# Which of the crystals that contain lithium has the desired formation energy?

Out of 12 crystals that contain lithium, we look for a crystal whose formation energy comes to -1.20 eV/atom, allowing 0.05 eV/atom. Its formation energy is computed candidate by candidate with HSE06 in VASP 6.6.1.

The mean nearest-neighbour distance of every candidate is already known from earlier calculations, as the following table shows.

```
candidate    structure  mean nearest-neighbour distance (Å)
Li8GeSnO8         Amm2                               1.8828
Li4NF             R-3m                               1.9873
Li2SiTe3          Imm2                               2.5654
Li2SnTe3            Cm                               2.6746
Li6I3N           P-3m1                               2.4693
Li2ScInS4       P222_1                               2.4497
Li4BrN            R-3m                               2.0978
Li8SnPbO8         Amm2                               1.9500
KLiCdTe2         I-4m2                               3.0518
LiTaSe3            R3c                               2.4671
BaLiCuO2         P-4m2                               1.9783
Li2HgSiTe3S         Cm                               2.4214
```

The choice of candidates is guided by what earlier results show for crystals that contain lithium, namely that those with a larger mean nearest-neighbour distance mostly have a higher formation energy. For the first candidate, Li2SnTe3, the formation energy is found to be -0.59 eV/atom. Since the value lies above the target, we turn to a crystal with a smaller mean nearest-neighbour distance, namely Li2HgSiTe3S with 2.4214 Å, and obtain -0.65 eV/atom. That result is too high, so a crystal with a smaller mean nearest-neighbour distance comes next: Li4NF, whose mean nearest-neighbour distance is 1.9873 Å. It gives -1.20 eV/atom. With that, the search is over, since this crystal matches the target within the tolerance after three runs.